There are 13 candidates, all crystals that contain nitrogen. The goal is a band gap of 0.9 eV, with a tolerance of 0.2 eV. Calculations use mBJ in VASP, one crystal at a time. These calculations start from structures relaxed with PBE.

The mean atomic mass of all candidates is already at hand:

```
candidate,structure,mean atomic mass (u)
YSc2N3,Immm,36.81
Y2ScInN4,I4/mmm,49.20
YAl4GaN6,Cm,29.22
YScN2,P3m1,40.47
Si2N2O,Cmc2_1,20.04
AlIn3N4,P3m1,53.43
Sc2AlGa2N5,I4mm,32.64
MgSiN2,R-3m,20.10
ScAlN2,Cm,24.99
GaIn5N6,P3m1,60.66
Zr2Si2GeSnN8,Pm,38.72
AlGa5N6,R3,38.30
Zn2SiGeN4,Pc,35.94
```

Earlier results for crystals that contain nitrogen show a trend. Those with a higher mean atomic mass mostly have a smaller band gap. This guides the choice.

The opening candidate, AlIn3N4, yields 1.2 eV.

The result is too high. Next is GaIn5N6, with a higher mean atomic mass (60.66 u). It gives 0.8 eV.

This is the crystal that was looked for. The search took two runs.